# The biaxial strain in the (100) plane needed for a chosen band gap in TiSnPb2O6 (Pmm2)

For TiSnPb2O6 (Pmm2), which biaxial strain in the (100) plane brings the band gap to 2.42 eV, within 0.01 eV? We calculate it with r2SCAN, using VASP. The atoms sit where a prior PBE relaxation put them. The available runs are at -1.5, -0.75, 0, +0.75 and +1.5 % only.

We start at +1.5 % and get 2.24 eV.

The first run used a setting at the end of the range. Its result was too low. Only settings on one side remain. The next run uses 0 %. It gives 2.36 eV.

From the last two runs, a straight line gives about -0.75 %. Closest available is -0.75 %, which gives 2.42 eV.

The result matches 2.42 eV within the tolerance, which ends the search after three runs.